Effect of pressure on the lattice parameter a of Al2GaInO6 (R3), with a target value in view

I search for the pressure that brings the lattice parameter a of Al2GaInO6 (R3) to 5.0069 Å ± 0.0030 Å, calculating with WC in SIESTA. I can run calculations only at the following settings: 0, 2.5, 5 and 7.5 GPa.

At 0 GPa, the result is 5.0441 Å. So far the result is too high. Because pressure usually shortens the lattice parameters, the next run used 5 GPa. It gives 5.0088 Å. This meets the target within the tolerance, which ends the search after two runs.